For LiLa2RuO6 (P2_1/c), the biaxial strain in the (010) plane is changed until the effective hole mass is 2.18 mₑ, within 0.01 mₑ. All runs are done with PBE in VASP 6.6.1. Only the values -2.25, -1.5, -0.75 and 0 % can be sampled in the calculations.

We start at 0 %. The result is 2.27 mₑ.

Run one used the outermost setting, and the value came out too high. The remaining settings are all on one side. The search moved to -0.75 %. This run gave 2.23 mₑ.

From a straight line through the last two points, the target lies at about -1.69 %. The run at -1.5 % gives 2.20 mₑ.

The last two runs, joined by a straight line, point to about -2.00 %. At -2.25 %, the nearest available setting, the result is 2.18 mₑ.

This result lies close enough to the target of 2.18 mₑ. The search stops after four runs.